The task was to find a crystal with a minimum direct gap of 5.8 eV, within 0.2 eV, among 14 crystals of space group Pnma. Calculations used PBE0@PBE in GPAW 26.7.0, one crystal after another. A prior relaxation with PBE supplied the crystal structures.

We already had the mean atomic mass of all candidates. Here it is.

```
candidate  mean atomic mass (u)
CdSnO3                     55.8
CdF2                       50.1
HfO2                       70.2
SnS                        75.4
SrF2                       41.9
CaCO3                      20.0
CsSrBr3                    92.0
KNaTe                      63.2
LaInO3                     60.3
GeF2                       36.9
KClO4                      23.1
CsPbCl3                    89.3
BiSeCl                    107.8
Na2Te                      57.9
```

We relied on a trend seen in crystals of space group Pnma. Where the mean atomic mass was higher, the minimum direct gap was mostly smaller. The next candidate was picked on that basis.

1. A first calculation on CaCO3 gave a minimum direct gap of 7.7 eV.
2. Above the target. A crystal with a higher mean atomic mass was needed. We took GeF2 (36.9 u), which gave 6.2 eV.
3. We drew a straight line through the last two results. It reached the target at a mean atomic mass of about 41.4 u. The closest remaining candidate was SrF2 (41.9 u). It gave 9.9 eV.
4. SrF2 did not follow the rule. Its result moved away from the target. Mean atomic mass alone did not decide the outcome. We continued. Since the value is too high, the next choice is CsPbCl3, whose mean atomic mass of 89.3 u is higher. It yields 5.2 eV.
5. Fitting a straight line to the last two results gave a mean atomic mass of about 83.2 u. The next run was on SnS, with 75.4 u. The value was 2.2 eV.
6. The value for SnS went the wrong way. Mean atomic mass did not explain everything. We kept searching. Since the value is too low, the next candidate should have a lower mean atomic mass. CdF2 (50.1 u) is chosen and gives 5.7 eV.

That result lay within the tolerance. This was the crystal looked for, found after six runs.